We sought, among 12 crystals of space group Pmmm, a crystal with a formation energy of -0.406 eV/atom to within 0.100 eV/atom. Candidates were calculated one after another with PBEsol using the unnamed code. For all candidates, the mean atomic mass is known in advance, as listed below.

| candidate | mean atomic mass (u) |
|---|---|
| Hf3VN4 | 80.3 |
| Fe3Ni8Pt | 69.3 |
| Co2Cu2AgAuSn2 | 98.4 |
| ZnCu3O4 | 40.0 |
| Ti3MoN4 | 36.9 |
| Pb2TeSe | 155.2 |
| TiSnO4 | 38.4 |
| HfV3O8 | 38.3 |
| Sr2MnAlO5F | 35.6 |
| Al6Cu5Rh | 48.5 |
| AlIrWMo | 124.7 |
| MnInNiRh | 82.8 |

For crystals of space group Pmmm, earlier results indicate that the formation energy is mostly higher where the mean atomic mass is higher. The search made use of this relation.

For ZnCu3O4, the first candidate, the calculation yields -0.657 eV/atom. With the value below the target, the search moved to Al6Cu5Rh, a crystal with a higher mean atomic mass (48.5 u), which gives -0.356 eV/atom. The result lies within the tolerance, and this crystal is therefore the one sought.